# Selection of a crystal of prescribed Fermi velocity from crystals of space group R-3m

The target is a Fermi velocity of 3.13 ×10⁵ m/s ± 0.20 ×10⁵ m/s. Among 11 crystals of space group R-3m, candidates are calculated one by one using PBEsol (Quantum ESPRESSO 7.5). The mean atomic mass of each candidate is known beforehand and listed below.

```
candidate,mean atomic mass (u)
V2N,39
Fe3Pt,91
Cd2NF,64
AlCu2Pt,87
CdPb,160
TiTaC2,63
BaAg2Pb,140
AgRu,104
CuSbS2,62
Fe2NF,36
Sc2SeS,50
```

Previous results for crystals of space group R-3m establish a tendency for the Fermi velocity to be higher where the mean atomic mass is higher. The search makes use of this. The search starts with TiTaC2: 6.83 ×10⁵ m/s. The next candidate, Fe2NF, has a lower mean atomic mass of 36 u, chosen because the last result was too high. Its result is 2.27 ×10⁵ m/s. A straight line through the last two results places the target at a mean atomic mass of about 41 u. The closest remaining candidate is V2N (39 u), which gives 3.02 ×10⁵ m/s. This crystal is therefore identified as the one sought, and no further candidates are examined.